## Screening of crystals of space group Fm-3m by formation energy

We search 9 crystals of space group Fm-3m for a formation energy of -1.42 eV/atom, within 0.02 eV/atom, calculating one candidate at a time with r2SCAN+D3(BJ)-ATM in the unnamed plane-wave code.

The known mean atomic mass of the candidates is as follows.

```
candidate,mean atomic mass (u)
Cs2PtBr6,104
Sr2HfSnO6,57
Sr2HfGeO6,52
Sr2NbAlO6,39
Sr2HfSiO6,48
Cs2SiF6,45
Cs2SnF6,55
Sr2LaNbO6,50
Ba2TaAlO6,58
```

Among crystals of space group Fm-3m, a higher mean atomic mass has mostly gone with a higher formation energy in earlier results, and the search uses this as a guide.

A first calculation for Sr2LaNbO6 gives -3.18 eV/atom.

This is too low, so a crystal with a higher mean atomic mass is next: Cs2PtBr6, with a mean atomic mass of 104 u. It gives -1.42 eV/atom.

The crystal matches the target value -1.42 eV/atom within the tolerance, which ends the search.